**Adjustment of the lattice parameter a of Hf3NbO8 (Pm-3m) by variation of the pressure**

The lattice parameter a of Hf3NbO8 (Pm-3m) is to be brought to 4.978 Å, within 0.001 Å, by choice of the pressure. Runs at several settings are calculated with PBEsol in VASP. Runs can be performed at the following settings only: 0, 1.5, 3 and 4.5 GPa.

At 1.5 GPa, a value of 4.995 Å is found in the first run. Because pressure usually shortens the lattice parameters, a value that is too high indicates on which side the next setting should lie. The setting 3 GPa was taken and yielded 4.986 Å. About 4.3 GPa is obtained as a linear estimate from the last two runs. 4.5 GPa is the nearest setting available, and 4.978 Å is found there. With this, the target of 4.978 Å is met within the tolerance, and the search is ended.